# Finding the biaxial strain in the (100) plane that gives VSnS4 (P2/m) its wanted in-plane stress

This search asks at which biaxial strain in the (100) plane VSnS4 (P2/m) reaches an in-plane stress of −1.04 GPa, within 0.20 GPa. The unnamed code with PBE+D3(BJ) supplies the values. Only the settings -1.5, -0.75, +0.75 and +1.5 % are available for a run, and the search stays within them.

Starting at +1.5 %, we find 2.12 GPa. So far the value is too high. We know that more stretching needs more tensile stress. This points to −0.75 % as the next setting, and it yields −1.13 GPa. The result falls within the tolerance, which completes the search. The runs suggest, by interpolation, that exactly −1.04 GPa lies at about −0.688 %.